A search among crystals of space group I-4 for a target band gap

This section searches 14 crystals of space group I-4 for one whose band gap equals 4.3 eV, allowing a deviation of 0.3 eV. Each candidate is calculated separately in VASP with PBEsol. The following table lists the mean nearest-neighbour distance of the candidates, taken from earlier calculations.

\begin{tabular}{lr}
\hline
candidate & mean nearest-neighbour distance (Å) \\
\hline
Sc2CdSe4 & 2.57 \\
In5As4P & 2.59 \\
BNO4 & 1.40 \\
BeSO4 & 1.50 \\
Sr2WMoO8 & 1.92 \\
AlNO4 & 1.44 \\
GaNO4 & 1.46 \\
SrZrHfPbO6 & 2.18 \\
Al4As3PO16 & 1.67 \\
Cd2GeSnAs4 & 2.52 \\
Ge5SnPb4 & 2.70 \\
MgZnCd2Te4 & 2.70 \\
AlGa4P5 & 2.36 \\
CuAg2AsSe4 & 2.43 \\
\hline
\end{tabular}

The choice of candidates draws on earlier results for crystals of space group I-4, which indicate that a larger mean nearest-neighbour distance mostly goes together with a smaller band gap.

As the first candidate, Sc2CdSe4 is calculated, yielding a band gap of 2.0 eV. This value is too low, so a crystal with a smaller mean nearest-neighbour distance is considered next: SrZrHfPbO6, whose mean nearest-neighbour distance is 2.18 Å. It gives 3.4 eV. A linear estimate from the last two results puts the target near a mean nearest-neighbour distance of 1.93 Å. The closest remaining candidate is Sr2WMoO8 (1.92 Å), which yields 3.9 eV. A straight line through the last two results places the target at a mean nearest-neighbour distance of about 1.71 Å. Of the remaining candidates, Al4As3PO16 comes nearest, with 1.67 Å, and it gives 4.4 eV. This crystal is therefore the one that was sought, and the search ends after four runs.